## Tuning of ZrO2 (I4_1/amd) toward a target band gap by means of the strain along [001] under uniaxial stress

For ZrO2 (I4_1/amd), the strain along [001] under uniaxial stress is sought at which a band gap of 4.624 eV is obtained, with a tolerance of 0.010 eV. All runs were carried out with r2SCAN in VASP. Only the settings -1.5, 0, +1.5 and +3 % could be sampled in the runs.

The initial run is performed at 0 % and gives 4.484 eV. With the value too low and the direction of change not yet known, a second setting, +3 %, is tried. This gives 4.620 eV. The target value, 4.624 eV, is thus reached within the tolerance, and the search was stopped.